Computational search for a given basal-plane thermal expansion coefficient at 300 K in crystals of two elements

From a set of 14 crystals of two elements, a crystal with a basal-plane thermal expansion coefficient at 300 K of 6.81 ×10⁻⁶/K, within 1.00 ×10⁻⁶/K, is to be found by successive PET-OMAD-S calculations with UPET.

The bulk modulus of each candidate, as known from earlier calculations, is listed in the following table.

| candidate | structure | bulk modulus (GPa) |
|---|---|---|
| Li3Ga2 | R-3m | 38.55 |
| CoBi | NiAs type | 114.63 |
| TaC | WC type | 270.98 |
| TiGa3 | I4/mmm | 104.77 |
| Al3Ag | I4/mmm | 84.09 |
| NbMo3 | P4/mmm | 230.42 |
| AuSn | NiAs type | 84.61 |
| CuBr | wurtzite | 53.62 |
| BeF2 | P3_121 | 19.12 |
| TaNi3 | I4/mmm | 224.54 |
| WMo | P4/nmm | 278.28 |
| GaSb | R-3m | 46.27 |
| CdS | NiAs type | 77.84 |
| NiIr3 | P-6m2 | 330.53 |

Among crystals of two elements, a smaller basal-plane thermal expansion coefficient at 300 K has mostly been found together with a higher bulk modulus in earlier work. The selection is guided accordingly.

For Li3Ga2, chosen as the starting candidate, the basal-plane thermal expansion coefficient at 300 K is found to be 28.56 ×10⁻⁶/K.

A higher bulk modulus is sought next because the value is too high, and WMo, with a bulk modulus of 278.28 GPa, gives 5.23 ×10⁻⁶/K.

Linear estimation based on the last two results indicates a bulk modulus of roughly 262.04 GPa. The candidate nearest to this, TaC at 270.98 GPa, results in 5.67 ×10⁻⁶/K.

The result lies below the target, and the next candidate is therefore NbMo3, whose bulk modulus is lower at 230.42 GPa. A value of 5.46 ×10⁻⁶/K is obtained.

Against the rule of thumb, NbMo3 gives a value further from the target. The bulk modulus is therefore not the only relevant factor, and further candidates are examined. A lower bulk modulus is sought next because the value is too low, and CoBi, with a bulk modulus of 114.63 GPa, gives 18.98 ×10⁻⁶/K.

The target is estimated at a bulk modulus of about 218.86 GPa by a straight line through the last two points, and TaNi3, with 224.54 GPa, is the closest remaining choice. It gives 6.46 ×10⁻⁶/K.

TaNi3 meets the target of 6.81 ×10⁻⁶/K with 6.46 ×10⁻⁶/K, after six runs.